Among 9 crystals of three elements, we look for a band gap of 0.91 eV, allowing a tolerance of 0.20 eV. The band gap is computed with HSE06@PBE in GPAW 26.7.0, one candidate at a time. All structures used here were relaxed beforehand with PBE+D3(BJ).

As a guide, the known values of the mean atomic mass are listed below for each candidate.

```
candidate  structure  mean atomic mass (u)
ZrPtSe4         P2/c                 100.4
Al8Se7S         P3m1                  50.0
ZrHfCl8           P2                  55.3
H3OF            Pnma                   7.6
Mg2ZnCl6        C2/m                  36.3
Si2CO2         I-4m2                  20.0
Sn3SeS5         P3m1                  66.2
HgSiO3          C2/m                  55.3
Sn3PbO4         Pmm2                  78.4
```

The choice of the next candidate follows a tendency seen in earlier results for crystals of three elements, where a higher mean atomic mass mostly goes with a smaller band gap.

We start with Si2CO2, which gives 3.96 eV.

The result lies above the target. Moving to a higher mean atomic mass, we calculate Al8Se7S (mean atomic mass 50.0 u) and find 1.86 eV.

A straight line through the last two results puts the target at a mean atomic mass of about 63.6 u. Of the crystals left, Sn3SeS5 comes nearest, with 66.2 u, and gives 1.44 eV.

A linear estimate from the last two results places the target near a mean atomic mass of 86.6 u. The closest remaining candidate is Sn3PbO4 (78.4 u), which yields 0.72 eV.

This value agrees with the target of 0.91 eV within the tolerance, so this crystal is the one looked for.